Matching a target minimum direct gap among crystals that contain germanium

The target was a minimum direct gap of 1.0 eV, within 0.1 eV, among 10 crystals that contain germanium. Each candidate was calculated separately with PBEsol in the unnamed plane-wave code.

Before the search, the formation energy of each candidate was known from earlier calculations. The values were these.

```
candidate,structure,formation energy (eV/atom)
Sc2GeTe2Se2,Imm2,-0.9935
Si7Ge3,R3m,0.0114
ScGaSiGeO7,P1,-2.4951
Si9Ge5,R3m,0.0147
Si3GeP4SeO,P1,-0.4405
Si4GeC5,I-4m2,-0.1389
GeSnTe2,Cm,-0.1865
Zr3Ge3N8,Imm2,-0.6964
TiGeO4,Pmmm,-2.4226
Sr2ZrGeO6,Amm2,-2.8195
```

Among crystals that contain germanium, a higher formation energy had mostly gone with a smaller minimum direct gap in earlier results, and the candidates were chosen accordingly. The search started with Zr3Ge3N8, for which the result was 1.2 eV. This was too high, so a crystal with a higher formation energy came next: Si3GeP4SeO, with −0.4405 eV/atom. It gave 1.1 eV. The result matched the target of 1.0 eV within the tolerance, so this crystal was the one sought.